Using VASP with PBEsol, we search for the strain along [0001] under uniaxial stress at which NiPt (R-3m) reaches a mean nearest-neighbour distance of 2.584 Å, within 0.003 Å. Calculations are available only at the following settings: -1.2, 0, +1.2 and +2.4 %.

Our starting point is 0 %, which gives 2.602 Å.

The value so far is too high. Since stretching a crystal usually moves its atoms apart, the next setting should lie on the side this indicates, so we try −1.2 %. It gives 2.584 Å.

So the answer is −1.2 %, where the value is 2.584 Å. The search needed two runs.